# Screening crystals that contain titanium for a chosen value of maximum zone-centre phonon frequency without LO shift

The task is to find which of 10 crystals that contain titanium has a maximum zone-centre phonon frequency without LO shift of 162.4 cm⁻¹, within 20.0 cm⁻¹. The maximum zone-centre phonon frequency without LO shift is calculated for one candidate at a time, with PET-OMat-S in UPET 0.3.1.

The table below gives the mean atomic mass of each candidate, which is already known.

```
candidate,structure,mean atomic mass (u)
TiVWN3,Imm2,54.11
Ti3V3C2N4,C2/m,31.37
TiGa,P4/mmm,58.80
Ti2ZnPd,P4mm,66.88
Ti2CrNiO6,R3,30.24
Ti3MoSi4,Pmmm,43.99
TiMnTlPt,F-43m,125.57
KTi2FeO6,P4/mmm,28.67
Ti8Al2C3N3,P3m1,32.18
TiCoNiSi3,R3m,41.62
```

For crystals that contain titanium, earlier results indicate that the mean atomic mass and the maximum zone-centre phonon frequency without LO shift mostly move in opposite directions, with a higher mean atomic mass going with a lower maximum zone-centre phonon frequency without LO shift. We let this guide the search.

1. The first candidate is Ti2CrNiO6, whose maximum zone-centre phonon frequency without LO shift comes out at 668.0 cm⁻¹.
2. The result is too high, so we pick TiMnTlPt, which has a higher mean atomic mass of 125.57 u. Its calculation gives 150.3 cm⁻¹.

With 150.3 cm⁻¹, TiMnTlPt meets the target of 162.4 cm⁻¹, and the search ends after two runs.